## Target mean nearest-neighbour distance of AlBAsN (R3m): scan in biaxial strain in the (10-10) plane

Calculations with UPET at the PET-OMAD-S level are used to find the biaxial strain in the (10-10) plane at which AlBAsN (R3m) has a mean nearest-neighbour distance of 1.788 Å ± 0.001 Å. No runs are provided outside the set 0, +0.8, +1.6 and +2.4 %.

A first calculation at +0.8 % gives 1.792 Å.

The current value is too high. Since stretching a crystal usually moves its atoms apart, the next setting is 0 %, which gives 1.788 Å. The result matches 1.788 Å within the tolerance. The search ends after two runs.